Which of 10 crystals of space group C2/c that contain oxygen has a volume per atom of 12.0 Å³, within a tolerance of 0.2 Å³? To answer this, the volume per atom is computed for each candidate in turn with PBE+U in VASP.

For all candidates, the mean atomic mass is available beforehand and appears in the table that follows.

```
candidate   mean atomic mass (u)
LiV2CuO6                    26.8
Ca3MgCrO6                   26.6
CsRb3Fe2O5                  52.8
CaV4O7                      29.7
CsGdW2O8                    65.5
NaMnSi2O6                   23.0
VFeBi2O6                    62.1
Cr4HgO7                     43.4
LiMnSi2O6                   21.4
KMnSi2O6                    24.6
```

Among crystals of space group C2/c that contain oxygen, previous calculations indicate that a higher mean atomic mass generally accompanies a larger volume per atom. The search is directed accordingly.

Starting with LiV2CuO6, the calculated volume per atom amounts to 16.5 Å³. Because this value is above the target, the next calculation concerns LiMnSi2O6, whose mean atomic mass is lower, at 21.4 u. It returns 10.9 Å³. Joining the last two results by a straight line indicates a mean atomic mass of roughly 22.5 u for the target. The nearest remaining candidate is NaMnSi2O6 (23.0 u), which gives 11.1 Å³. This result is too low, so a crystal with a higher mean atomic mass is taken next: Ca3MgCrO6, whose mean atomic mass is 26.6 u. It gives 12.0 Å³. This crystal is therefore the one sought, and the search concludes.